Among 10 crystals of four elements, we search for one whose formation energy is -0.65 eV/atom within 0.07 eV/atom. The candidates are calculated one by one with LDA, using CP2K.

From earlier calculations, the mean nearest-neighbour distance of each candidate is already known. The values are listed below.

| candidate | mean nearest-neighbour distance (Å) |
|---|---|
| LaScZnO4 (I4mm) | 1.9591 |
| ZnGa2GeO6 (P-6m2) | 1.8652 |
| Zn2CdHgTe4 (P3m1) | 2.6632 |
| Zn2CdSnO4 (P3m1) | 2.0533 |
| MgCuPCl (R3m) | 2.3617 |
| InCuSeS (Cc) | 2.3413 |
| Y2ScAlN4 (R-3m) | 2.2382 |
| Al3Ga2Sb2P3 (R3m) | 2.4014 |
| Ca3MgC4N8 (R-3m) | 1.5041 |
| Al3Ga2InN6 (P31m) | 1.9092 |

To choose among the candidates, we relied on a trend seen in earlier results for crystals of four elements: a larger mean nearest-neighbour distance mostly comes with a higher formation energy.

The search begins with Al3Ga2InN6. Its formation energy is -1.16 eV/atom.

The last result falls short, so we go to Zn2CdSnO4, where the mean nearest-neighbour distance is larger (2.0533 Å). The calculation gives -1.26 eV/atom.

Here the result for Zn2CdSnO4 went against the trend in mean nearest-neighbour distance, moving away from the target. We take this into account and continue. To bring the value up, we take MgCuPCl, which has a larger mean nearest-neighbour distance (2.3617 Å). This gives -0.67 eV/atom.

This crystal is the one the search was after. Finding it took three runs in total.